For Bi4BrCl3O4 (Amm2), we look for the biaxial strain in the (001) plane that gives a band gap of 2.333 eV, accepting a deviation of 0.020 eV. The runs are done with VASP at the PBE+D3(BJ) level. Keep in mind that calculations are possible at -3, -1.5, 0, +1.5 and +3 % and at no other settings.

We start at 0 % and obtain 2.487 eV. The result lies above the target. Since one run gives no direction, we probe at +1.5 % and get 2.404 eV. Drawing a straight line through the last two results, we expect the target near +2.8 %. The closest setting we can use is +3 %. It gives 2.321 eV. Since this value is within the tolerance, we stop here, after three runs.